Finding a crystal with a given maximum gap near the Fermi level among tin-doped crystals

The target is a maximum gap near the Fermi level of 1.26 eV, with a tolerance of 0.10 eV. There are 12 tin-doped crystals to choose from. We calculate them one at a time, with LDA in the unnamed plane-wave code. Earlier calculations give the distance to the site's neighbours of each candidate. The table below lists these values.

<table>
<tr><th>candidate</th><th>crystal structure</th><th>defect</th><th>mean distance to neighbours (Å)</th></tr>
<tr><td>InGaZnO4</td><td>R3m</td><td>Sn-doped, cell of 28 atoms</td><td>2.02</td></tr>
<tr><td>AlGaInAs3</td><td>Cm</td><td>Sn-doped, cell of 36 atoms</td><td>2.62</td></tr>
<tr><td>SrTiO3</td><td>cubic perovskite</td><td>Sn-doped, cell of 40 atoms</td><td>1.99</td></tr>
<tr><td>GaAlAs2</td><td>Cm</td><td>Sn-doped, cell of 24 atoms</td><td>2.62</td></tr>
<tr><td>AlGaBi2O6</td><td>R3</td><td>Sn-doped, cell of 40 atoms</td><td>2.28</td></tr>
<tr><td>AlGa2N3</td><td>P3m1</td><td>Sn-doped, cell of 48 atoms</td><td>2.07</td></tr>
<tr><td>GaAs</td><td>wurtzite</td><td>Sn-doped, cell of 48 atoms</td><td>2.61</td></tr>
<tr><td>InPS4</td><td>I-4</td><td>Sn-doped, cell of 30 atoms</td><td>2.39</td></tr>
<tr><td>MgSiO3</td><td>R-3</td><td>Sn-doped, cell of 70 atoms</td><td>2.31</td></tr>
<tr><td>Al3GaO6</td><td>R3</td><td>Sn-doped, cell of 40 atoms</td><td>2.17</td></tr>
<tr><td>SiGe3</td><td>C2/m</td><td>Sn-doped, cell of 48 atoms</td><td>2.56</td></tr>
<tr><td>GaTeCl</td><td>–</td><td>Sn-doped, sheet, cell of 36 atoms</td><td>2.41</td></tr>
</table>

Earlier work on tin-doped crystals gives us a hint. If the distance to the site's neighbours is larger, the maximum gap near the Fermi level is mostly smaller. We follow this hint when choosing.

The first candidate is Sn-doped GaAlAs2. Its maximum gap near the Fermi level comes out as 0.60 eV. The result is below what we want. We turn to Sn-doped GaTeCl, which has a smaller distance to the site's neighbours of 2.41 Å. Its calculation gives 1.07 eV. A straight line through the last two results puts the target at a distance to the site's neighbours of about 2.33 Å. Of the remaining candidates, Sn-doped MgSiO3 comes nearest (2.31 Å), and it gives 3.43 eV. By a straight line through the last two points, the target lies near 2.40 Å in distance to the site's neighbours. Sn-doped InPS4 (2.39 Å) is nearest and gives 2.10 eV. After four runs, the search has not found the crystal it was looking for. The search rule and the results so far both point to a distance to the site's neighbours between 2.39 Å and 2.41 Å. We checked the remaining candidates against this range. None of them falls inside it. For comparison, the closest result was 1.07 eV, for Sn-doped GaTeCl.